I sought the biaxial strain in the (110) plane at which the volume per atom of Sr2ZrSnO6 (P4/m) reaches 13.515 Å³ within 0.020 Å³, using PBEsol calculations in SIESTA 5.4.2. Calculations can be carried out only at the following settings: -1, -0.5, 0, +0.5 and +1 %.

The first run, at +1 %, gave 13.810 Å³. Given that stretching a crystal usually gives it more volume, and that the value so far was too high, the appropriate next setting was 0 %. At this setting I found 13.613 Å³.

From a linear estimate through the last two points, the target should lie at roughly -0.50 %. I chose -0.5 % as the nearest available setting, which gave 13.517 Å³. The result agrees with the target within the tolerance, and the search was complete after three runs.